I search for the pressure that gives BP (zinc blende) a transverse speed of sound of 7.487 km/s (tolerance 0.006 km/s), calculating with PBE in Quantum ESPRESSO 7.5. The settings available to me are 0, 5, 10 and 20 GPa, and no others.

First run at 0 GPa: 7.410 km/s. The first run already sat at an end of the available settings and gave a value that is too low. Only one direction is left to try. I took 5 GPa, which gives 7.455 km/s.

Taking the last two points as a straight line puts the target at roughly 8.6 GPa, so I go to 10 GPa, the nearest setting. It gives 7.486 km/s. Close enough to 7.487 km/s. I stop the search after three runs.